Tuning the volume per atom of InTe (I4/mcm) by strain along [001] under uniaxial stress

Calculations with r2SCAN in VASP 6.6.1 were used to determine at which strain along [001] under uniaxial stress the volume per atom of InTe (I4/mcm) came to 33.72 Å³, within 0.02 Å³. Runs could be performed only at 0, +0.8, +1.6 and +2.4 %.

The first run, at +1.6 %, gave 33.59 Å³. The result up to this point had been too low. As stretching a crystal usually gives it more volume, +2.4 % lay on the side that should correct this, and it gave 33.72 Å³. The search was therefore finished, having reached 33.72 Å³ within the tolerance.